Calculations with LDA (CP2K 2026.2) were run on one candidate after the other to find which of 10 crystals that contain nitrogen has a minimum direct gap of 1.966 eV, with a tolerance of 0.070 eV. From earlier calculations, the volume per atom is already known for every candidate. These values are collected below.

```
candidate,structure,volume per atom (Å³)
Y2ScInN4,Pmmm,12.864
InAlN2,Pmn2_1,12.486
ScB2N3,P6_3/mcm,13.329
ScBN2,R3m,9.549
GaB2N3,C2/m,10.271
Al5BPN5,P3m1,10.475
GaNO4,I-4,10.581
Al2InN3,I-4m2,11.700
GaN,P-6m2,12.954
ScAlIn4N6,P3m1,14.180
```

The choice of candidates was guided by earlier results for crystals that contain nitrogen, in which those with a larger volume per atom mostly show a smaller minimum direct gap. To begin, ScAlIn4N6 is taken, giving a minimum direct gap of 0.786 eV. Below target. Next is Y2ScInN4, chosen for its smaller volume per atom (12.864 Å³), with the result 0.527 eV. This step, to Y2ScInN4, took the result away from the target despite the rule of thumb, and the volume per atom is therefore not all that matters. Since the value falls short, a candidate with a smaller volume per atom comes next. That is GaNO4 (10.581 Å³), which gives 5.039 eV. A straight line through the last two results puts the target at a volume per atom of about 12.136 Å³. Of the remaining candidates, InAlN2 comes nearest (12.486 Å³) and gives 1.189 eV. The linear estimate based on the last two results is a volume per atom of about 12.102 Å³. Of the candidates not yet calculated, Al2InN3 (11.700 Å³) lies nearest and yields 1.940 eV. The search thus ends with this crystal, which meets the target within the tolerance.